**Finding the strain along [0001] under uniaxial stress that gives WMoSe4 (P-6m2) the wanted band gap**

This search looks for the strain along [0001] under uniaxial stress that gives WMoSe4 (P-6m2) a band gap of 1.86 eV, within 0.01 eV. All runs use PBE0@PBE in GPAW. The crystal structures had been relaxed with PBE+D3(BJ) before these calculations. Runs can only be done at the following settings: -2.25, -1.5, -0.75 and 0 %.

We start at -2.25 % and get 1.72 eV.

The first run already used the setting at one end of the range, and the result came out too low. That leaves only the settings on one side, so the next run uses -1.5 %, which gives 1.76 eV.

From a straight line through the last two points, the target should be at roughly +0.38 %. At 0 %, the nearest setting, we get 1.86 eV.

This is close enough to 1.86 eV: 0 % gives 1.86 eV. That makes three runs altogether.